### Screening crystals of space group R3m that contain ruthenium for a target net spin moment per atom

Which of 9 crystals of space group R3m that contain ruthenium has a net spin moment per atom of 0.86 μB (tolerance 0.01 μB)? Candidates are evaluated sequentially with PBE in VASP 6.6.1. The mean nearest-neighbour distance of the candidates, known from previous calculations, is listed below.

| candidate | mean nearest-neighbour distance (Å) |
|---|---|
| FeRuO3 | 1.90 |
| ZrRuSnPbO6 | 2.10 |
| CrRuCN | 1.99 |
| K2RuBr3Cl3 | 2.67 |
| ZrRuPb2O6 | 2.13 |
| Co2NiRu | 2.50 |
| RuBiO3 | 2.07 |
| ZrRuSn2O6 | 2.08 |
| AgRuSO | 2.32 |

The selection is guided by earlier results for crystals of space group R3m that contain ruthenium: in these, mean nearest-neighbour distance and net spin moment per atom mostly increase together. Initial candidate: RuBiO3, with 0.18 μB. The last value lies below the target. Moving to a larger mean nearest-neighbour distance, Co2NiRu (2.50 Å) is calculated, and 0.86 μB is obtained. As this result lies within tolerance of the target value, this crystal is the one sought.